A target elastic constant C11 among crystals of space group I4/mmm

Which of 14 crystals of space group I4/mmm has an elastic constant C11 of 159 GPa, within 10 GPa? Calculations with SevenNet-l3i5 in SevenNet 0.13.0 are run for one candidate at a time. The starting point is the volume per atom of each candidate, taken from earlier calculations. The table lists them.

| candidate | volume per atom (Å³) |
|---|---|
| Co4NiGe10 | 14.85 |
| Sc2TeO2 | 17.16 |
| Na2PbO2 | 16.32 |
| TmAg2B2C | 13.78 |
| Ce2AuO4 | 14.72 |
| Al4CoNiRu2 | 12.87 |
| Ni2IrSi6 | 14.12 |
| AlPd7 | 15.19 |
| Ca | 41.84 |
| Ag8Sn | 18.71 |
| Ta3NbAl4 | 16.78 |
| Ce2CuO4 | 13.46 |
| La2ScO2 | 27.75 |
| Cs2RbCl3 | 42.51 |

Earlier work on crystals of space group I4/mmm links the volume per atom to the elastic constant C11 inversely. Where the volume per atom is larger, the elastic constant C11 mostly falls. This guides the selection.

The calculation begins with Co4NiGe10 and yields 148 GPa. Since the result is too low, a candidate with a smaller volume per atom is chosen. TmAg2B2C has a volume per atom of 13.78 Å³ and gives 158 GPa. This is the crystal that was looked for. No further candidate needs to be examined.